Goal: find the pressure at which In2TeSe (R3m) has a mean nearest-neighbour distance of 2.716 Å within 0.004 Å, using r2SCAN+D3(BJ) calculations in VASP. Runs are possible only at 0, 2, 4 and 8 GPa.

The search begins at 4 GPa, with a result of 2.691 Å. The value so far is too low. Since pressure usually brings the atoms closer together, the next run moves to 0 GPa, which gives 2.742 Å. From the last two results, a straight line suggests roughly 2.0 GPa. The nearest choice is 2 GPa, which gives 2.714 Å. The target of 2.716 Å is met within the tolerance, and the search is complete after three runs.